Solution: choosing the share of Sr replaced by Ca that gives Sr (fcc) its wanted lattice parameter a

Problem: at which share of Sr replaced by Ca does the lattice parameter a of Sr (fcc) reach 5.6687 Å, within 0.0200 Å? Calculations with MACE-MPA-0 in MACE 0.3.16 answer this. The setting must be one of 0, 12.5, 62.5, 75 and 100 %, as no other runs are possible.

The first run, at 100 %, gives 5.5449 Å.
Result of the first run: too low, at an extreme setting. That leaves the settings on one side only. Next: 75 %, which gives 5.6645 Å.
That result is close enough to the target of 5.6687 Å, and the search stops after two runs.